The question was at which biaxial strain in the (001) plane the minimum direct gap of KLaSn2O6 (P4/mmm) reaches 1.927 eV, within 0.020 eV. I answered it with revPBE calculations in FLEUR. Relaxation of the structures was done earlier, with r2SCAN. Runs are possible at 0, +0.8, +1.6 and +2.4 % and at no setting in between.

The first run, at 0 %, gave 2.162 eV. After the first result came back too high at an end of the range, the search could only go one way. +0.8 % was next in line and returned 2.044 eV. Going by a straight line through the last two points, about +1.59 % should hit the target. The nearest setting, +1.6 %, gave 1.925 eV. Since that falls inside the tolerance, no further runs were needed. In total it took three runs.